At which strain along [111] under uniaxial stress does the mean nearest-neighbour distance of Ge (diamond) reach 2.4429 Å, within 0.0010 Å? I answer this with r2SCAN+rVV10 calculations in VASP 6.6.1. You can choose among -1.6, -0.8, 0, +0.8 and +1.6 %, since these are the settings at which runs can be done.

Starting at +0.8 %, I obtain 2.4563 Å.

With the value too high, I look at what we know: stretching a crystal usually moves its atoms apart. This points me to 0 %, and that run gives 2.4543 Å.

The last step went the right way but not far enough, so I go further, to -0.8 %. This gives 2.4425 Å.

This meets the target of 2.4429 Å within the tolerance, and the search stops.

Between the runs, an interpolation puts the exact value of 2.4429 Å at about -0.773 %.